At which strain along [010] under uniaxial stress would the uniaxial stress of CoCuSiGe (Pmc2_1) come to 1.530 GPa, within 0.300 GPa? We answered this with PBEsol runs in GPAW. Runs were possible only at -2.4, -1.2, +1.2 and +2.4 %.

The first run, at +2.4 %, gave 3.182 GPa. -1.2 % came next and gave -1.605 GPa. It was chosen because the value had been too high and more stretching needs more tensile stress.

A linear estimate from the last two runs put the target near +1.2 %, so we ran at +1.2 %, the closest setting available. It gave 1.611 GPa. It was within the tolerance, so the search stopped there.